For H4CSN2 (Pnma), the question is which pressure gives a band gap of 3.32 eV, with a tolerance of 0.02 eV. The runs use r2SCAN+D3(BJ) in the unnamed plane-wave code. Calculations are available only at 0, 1.5, 3 and 4.5 GPa.

At 0 GPa, the first calculation gives 3.68 eV.

At the first setting, which lies at the edge of the range, the value was too high. The search continues on the only side left, with 3 GPa, and the result is 3.42 eV.

A straight line through the last two runs reaches the target at about 4.2 GPa. The nearest available setting is 4.5 GPa, which gives 3.33 eV.

That is close enough to the target of 3.32 eV, and the search stops here.